**Finding the biaxial strain in the (001) plane that gives ZrHf2TiO8 (C222) a set mean nearest-neighbour distance**

The task: find the biaxial strain in the (001) plane that gives ZrHf2TiO8 (C222) a mean nearest-neighbour distance of 2.0029 Å, within 0.0005 Å. We calculate with PBEsol in VASP 6.6.1. Our data set gives results at 0, +1.5, +3 and +4.5 % only.

The search starts at +4.5 %, with a result of 2.0107 Å.

Here stretching a crystal usually moves its atoms apart. Our result is too high, so +1.5 % is the sensible next step. It yields 2.0032 Å.

We are within the tolerance now, and the search stops after two runs.